The task is to find the strain along [001] under uniaxial stress at which the transverse strain of Au3Pd (I4/mmm) reaches −0.76 %, within 0.07 %. We answer this with r2SCAN calculations in VASP 6.6.1. The settings we are able to run are -1.5, -0.75, +0.75 and +1.5 %, and no others.

The first setting is +0.75 %, which gives −0.36 %.

The result so far is too high. Since a crystal that is stretched in one direction usually shrinks across it, the next run uses +1.5 %, which gives −0.71 %.

This is within the tolerance of the target, so the search stops here.